Using VASP with r2SCAN+rVV10, candidates from 10 crystals of four elements are calculated one by one until the density of states at the Fermi level matches 0.715 states/eV per atom within 0.010 states/eV per atom. The crystal structures were relaxed beforehand with PBE+D3(BJ), a different method from the one used for these values. Each candidate's mean atomic mass is given below. It does not need to be calculated:

| candidate | mean atomic mass (u) |
|---|---|
| TaMoSe2S2 (P3m1) | 83 |
| TiWTe2S2 (P3m1) | 92 |
| NbSn2Se3S3 (P3m1) | 74 |
| NbMoSe2S2 (P3m1) | 68 |
| HfReSe2S2 (P3m1) | 98 |
| Ti2TeSe2S (P3m1) | 69 |
| ReWSe2S2 (P3m1) | 99 |
| TaWTe2S2 (P3m1) | 114 |
| NbMoSe3S (P3m1) | 76 |
| WSnSe2S2 (P-6m2) | 87 |

To pick the next candidate, we use a trend seen in earlier results for crystals of four elements: a higher mean atomic mass mostly comes with a higher density of states at the Fermi level.

First, Ti2TeSe2S is calculated, giving 0.465 states/eV per atom. Since the result is too low, we pick a crystal with a higher mean atomic mass, namely HfReSe2S2 (98 u), and get 0.556 states/eV per atom. That is too low, so the next candidate should have a higher mean atomic mass: TaWTe2S2, with 114 u. It gives 0.715 states/eV per atom. That is within the tolerance, so this crystal is the answer, found after three runs.